### Screening of films that contain silicon for ionisation energy

This memo describes a search among 11 films that contain silicon for one with an ionisation energy of 5.06 eV, within 0.05 eV. Candidates are calculated one by one with HSEsol in VASP 6.6.1. Structural relaxation was carried out in advance with r2SCAN, not with the method used for the values reported here.

The candidates and their band gap, as obtained in earlier calculations, are listed in the table below.

<table>
<tr><th>candidate</th><th>crystal structure</th><th>film</th><th>band gap (eV)</th></tr>
<tr><td>HfSiSe(100)</td><td>P4/nmm</td><td>7.2 Å</td><td>0.198</td></tr>
<tr><td>MgSiAs2(110)</td><td>I-42d</td><td>4.2 Å</td><td>1.791</td></tr>
<tr><td>Ag2HgSiTe4(100)</td><td>I-42m</td><td>12.6 Å</td><td>1.428</td></tr>
<tr><td>Si2Ge(11-20)</td><td>P3m1</td><td>7.8 Å, H-capped</td><td>1.813</td></tr>
<tr><td>Si5Sn(11-20)</td><td>P3m1</td><td>4.0 Å, H-capped</td><td>2.732</td></tr>
<tr><td>Si2Ge2SnC(11-20)</td><td>P3m1</td><td>7.6 Å</td><td>0.446</td></tr>
<tr><td>ZnSiN2(11-20)</td><td>P3m1</td><td>9.1 Å</td><td>2.305</td></tr>
<tr><td>SiGe(110)</td><td>zinc blende</td><td>5.9 Å, H-capped</td><td>2.147</td></tr>
<tr><td>Si3Sn(11-20)</td><td>P3m1</td><td>8.0 Å, H-capped</td><td>2.086</td></tr>
<tr><td>HfSi2C3(110)</td><td>Cmc2_1</td><td>9.9 Å</td><td>1.407</td></tr>
<tr><td>CdSiBi2(110)</td><td>I-42d</td><td>9.2 Å</td><td>0.434</td></tr>
</table>

Within films that contain silicon, earlier results show a higher ionisation energy for most of those with a larger band gap. This serves as a guide in choosing among the candidates.

A first calculation, for HfSi2C3(110), gives 4.09 eV. With the result too low, a candidate with a larger band gap is selected, namely ZnSiN2(11-20) at 2.305 eV. It yields 5.90 eV. From a straight line through the previous two results, the target should lie at a band gap of about 1.888 eV. The nearest remaining crystal, Si2Ge(11-20) at 1.813 eV, gives 5.07 eV. After three runs, Si2Ge(11-20) is found to meet the target, with 5.07 eV.